Screening crystals of space group Cmce by mean nearest-neighbour distance

The question is which of 9 crystals of space group Cmce has a mean nearest-neighbour distance of 1.72 Å, within 0.03 Å. The mean nearest-neighbour distance is calculated for one candidate at a time with r2SCAN+D3(BJ) in VASP 6.6.1. The candidates and their known mean atomic masses are:

| candidate | mean atomic mass (u) |
|---|---|
| Br | 79.9 |
| I | 126.9 |
| BaS2 | 67.2 |
| Te2C | 89.1 |
| Se2C | 56.7 |
| CO2 | 14.7 |
| As | 74.9 |
| SnO | 67.4 |
| Cl | 35.5 |

For crystals of space group Cmce, those whose mean atomic mass is higher have mostly had a mean nearest-neighbour distance that is larger as well, according to earlier results. That guides which candidate comes next.

Starting with CO2, the mean nearest-neighbour distance is 1.17 Å.

The value falls short, so I move to Se2C, where the mean atomic mass is higher (56.7 u). It gives 1.70 Å.

This is the crystal that was looked for, so the search ends here.